**Finding the biaxial strain in the (010) plane that gives CaCO3 (Pnma) a chosen band gap**

The question is which biaxial strain in the (010) plane brings the band gap of CaCO3 (Pnma) to 4.63 eV, within 0.01 eV. Runs with PBE+D3(BJ) in CP2K are used to find it. Each crystal structure had first been relaxed using PBE. The calculations are available only at the following settings: -1, 0, +1 and +2 %.

The initial setting is +1 %. It gives 4.67 eV. Since the value is too high and one run gives no direction, the next run is at −1 %. It yields 4.74 eV.

A linear estimate puts the target at roughly +2.1 %. The nearest setting, +2 %, gives 4.63 eV. With this result, the target of 4.63 eV is met within the tolerance. The search is complete.